At which strain along [010] under uniaxial stress does the transverse strain of ZnSnAsP (Pmm2) come to 0.094 %, within 0.020 %? I used rev-vdW-DF2 calculations in CP2K to find out. I can only run the calculation at the following settings: -1, -0.5, +0.5 and +1 %.

I started at +0.5 %, which gives -0.124 %.

So far the value is too low. Since a crystal that is stretched in one direction usually shrinks across it, I moved to -0.5 %, which gives 0.090 %.

I accepted this value, since it lies within the tolerance, and made no further runs.